# Searching crystals that contain palladium for a chosen maximum atomic spin moment

Task: among 11 crystals that contain palladium, find one whose maximum atomic spin moment is 2.96 μB, within 0.06 μB. The maximum atomic spin moment comes from LDA calculations in FLEUR MaX-R8.1, done one at a time. The structures come from an earlier relaxation with PBEsol. Earlier calculations give the density of states near the Fermi level for each candidate, as listed below.

\begin{tabular}{lr}
\hline
candidate & DOS within 0.2 eV of the Fermi level (states/eV per atom) \\
\hline
CoNiPd (P3m1) & 1.23 \\
MnFeCo3Pd3 (P2/m) & 1.10 \\
MnCoCu3Pd3 (P-4m2) & 1.15 \\
FeCoPdPt (Pmmm) & 0.81 \\
FePd (R-3m) & 0.86 \\
Fe2PdPt (Pmmm) & 0.69 \\
Fe2NiPd (Pmm2) & 0.91 \\
Fe4CoPd5 (P4/mmm) & 0.83 \\
Fe2CoPd2 (I4mm) & 0.82 \\
Fe3PdN (Pm-3m) & 1.19 \\
MnPd2Sb (Heusler) & 0.47 \\
\hline
\end{tabular}

For crystals that contain palladium, earlier results show that the maximum atomic spin moment is mostly smaller where the density of states near the Fermi level is higher. This helps in choosing which candidate to try.

For a start, Fe4CoPd5 is taken. Its maximum atomic spin moment is 2.80 μB. The result is below the target. A crystal with a lower density of states near the Fermi level is next, FeCoPdPt at 0.81 states/eV per atom, and it gives 2.93 μB. That settles it: this is the crystal that was looked for.